At which thickness of a film with (110) faces does the electron affinity of LiBO2 (I-42d) come to 1.07 eV, within 0.01 eV? Calculations with PBE in VASP 6.6.1 answer this. Runs are possible at 4.5, 6, 7.4 and 8.9 Å and at no other setting.

A first run at 7.4 Å gives 1.04 eV. That is below the target, but one point does not tell which way to go. A run at 4.5 Å gives 1.10 eV. With the target between the results at 4.5 Å and 7.4 Å, the run at 6 Å comes next and gives 1.07 eV. With 1.07 eV at 6 Å, the target of 1.07 eV is met after three runs.